# Search over strain along the line at right angles to a shortest lattice vector under uniaxial stress for a target mean nearest-neighbour distance in GaInSe2 (single layer)

For GaInSe2 (single layer), the strain along the line at right angles to a shortest lattice vector under uniaxial stress is adjusted until the mean nearest-neighbour distance comes to 2.591 Å, within 0.001 Å. The mean nearest-neighbour distance is calculated with PET-OMat-S in UPET 0.3.1. Runs are available only at -1.6, -0.8, 0, +0.8 and +1.6 %.

Run one is at 0 % and gives 2.597 Å. So far the result is too high. Because stretching a crystal usually moves its atoms apart, the search moved to −1.6 %. That run gave 2.584 Å.

A straight line through the last two runs reaches the target at about −0.74 %. The nearest available setting is −0.8 %. It gives 2.591 Å. The target of 2.591 Å is reached within the tolerance. The search ends here after three runs.

The table below lists all runs described above, in the order in which they were made.

```
strain (%)  mean nearest-neighbour distance (Å)
0                                         2.597
−1.6                                      2.584
−0.8                                      2.591
```